**A target minimum direct gap among crystals that contain arsenic**

Goal: a minimum direct gap of 0.918 eV (tolerance 0.030 eV) among 11 crystals that contain arsenic. Method: PBEsol in VASP, one candidate per run.

The mean nearest-neighbour distance of each candidate is known from earlier calculations and is listed below.

```
candidate    structure  mean nearest-neighbour distance (Å)
CaCd2As2         P-3m1                                 2.76
B2SbAs              Cm                                 2.12
GaAl3As4           R3m                                 2.46
Al3InAs4          Pmm2                                 2.48
KTl2AsO4         I-42m                                 2.09
Ag3AsSe3           R3c                                 2.49
Ba4As2O         I4/mmm                                 2.89
Al2Ga3As2P3       Imm2                                 2.39
ScAlAsP           Pmm2                                 2.45
Al3GaSb3As          Cm                                 2.57
Al3SbAs2          Imm2                                 2.49
```

Among crystals that contain arsenic, earlier results indicate that a larger mean nearest-neighbour distance usually comes with a smaller minimum direct gap. This tells me which candidate to try. My first calculation was for Al3GaSb3As. It gave 0.377 eV. Since the value falls short of the target, I took B2SbAs, whose mean nearest-neighbour distance is smaller at 2.12 Å. The result was 0.554 eV. The result is below the target. Next came KTl2AsO4, with a smaller mean nearest-neighbour distance of 2.09 Å, which gave 0.916 eV. With this result inside the tolerance, I have found the crystal, after three runs.